The task is to find the biaxial strain in the (001) plane at which the in-plane stress of Ti2SiGeN4O2 (P1) reaches 0.6 GPa, within 0.1 GPa. We answer it with MACE-MPA-0 calculations in MACE 0.3.16. Calculations are available only at -1, -0.5, +0.5 and +1 %, so the answer has to be chosen from among these settings.

Starting at +1 %, the result is 1.2 GPa.

The result up to now is too high. It is known that more stretching needs more tensile stress, so the setting should be changed in that sense, and we therefore try -0.5 %, obtaining -0.6 GPa.

A straight line through the last two runs reaches the target at about +0.50 %. The nearest available setting is +0.5 %, which gives 0.6 GPa.

The result agrees with 0.6 GPa to within the tolerance, and no further runs are needed.